# Finding a crystal with a given effective electron mass among crystals that contain zirconium

Which of 11 crystals that contain zirconium has an effective electron mass of 0.478 mₑ, within 0.060 mₑ? Calculations in VASP 6.6.1 with mBJ answer this, one candidate after another. Before these calculations, the structures were relaxed with another method. That method was PBE. The minimum direct gap of every candidate is known from earlier calculations. It is shown below.

```
candidate   structure  minimum direct gap (eV)
SrZr2PbO6        Pmm2                    4.413
Ba3Zr2HfO9     P4/mmm                    4.454
Na4ZrCO6           C2                    6.088
BaSrZr2O6        Amm2                    4.561
Mg2ZrGeO6          R3                    5.547
LiZr2PO6       P4/mmm                    1.232
CaZrO3           P4mm                    4.900
ZrSi2O6          C222                    6.361
Zr2HfSiO8        Pmm2                    3.045
LiZr2AsO6      P4/mmm                    1.858
ZrGeSn2O8        Pmm2                    2.275
```

Among crystals that contain zirconium, a larger minimum direct gap mostly goes with a larger effective electron mass. Earlier results show this. We use it to choose the next candidate.

ZrGeSn2O8 is the first candidate. It gives an effective electron mass of 0.346 mₑ.

This is below the target. A larger minimum direct gap should help. Zr2HfSiO8 has a minimum direct gap of 3.045 eV, and its result is 0.518 mₑ.

Zr2HfSiO8 gives 0.518 mₑ, which is close enough to 0.478 mₑ. The search took two runs.